Biaxial strain in the (100) plane as a control parameter for the minimum direct gap of HfTi3O8 (C222)

The target is a minimum direct gap of 2.81 eV for HfTi3O8 (C222), with an accepted deviation of 0.01 eV. The required biaxial strain in the (100) plane is found from a series of LAK calculations in VASP. The crystal structures used here had been relaxed beforehand with PBEsol. No setting other than -3, -1.5, 0, +1.5 and +3 % can be used in a run.

The search is started at 0 %, where 2.87 eV is found. Because a single run gives no indication of how the setting should be changed to lower the value, a second run is performed at +3 %. The result is 2.91 eV.

The last two runs are joined by a straight line, which meets the target at roughly −4.5 %. A run at −3 %, the nearest available setting, yields 2.75 eV. The runs at −3 % and 0 % lie on either side of the target, so an intermediate setting of −1.5 % is used. This gives 2.81 eV. This is within the tolerance around the target of 2.81 eV, and the search is ended after four runs.

A complete record of the runs is given in the following table, ordered as they were performed.

```
strain (%)  minimum direct gap (eV)
0                              2.87
3                              2.91
−3                             2.75
−1.5                           2.81
```